# The strain along [001] under uniaxial stress at which Fe2GeSeS2 (Pc) reaches the mean nearest-neighbour distance I was after

For Fe2GeSeS2 (Pc), I searched for the strain along [001] under uniaxial stress that sets its mean nearest-neighbour distance to 2.205 Å, within 0.001 Å, using PET-OMAD-S in UPET. Only the following settings could be computed: -2.4, -1.6, -0.8 and 0 %.

I began with 0 %, which gives 2.216 Å.

So far the value was too high. It is well established that stretching a crystal usually moves its atoms apart, so the next setting to try was -1.6 %, and it gave 2.208 Å.

By a straight line through the last two points, the target should lie around -2.20 %. At -2.4 %, the nearest setting, the result is 2.205 Å.

This falls within the tolerance, and I stopped there.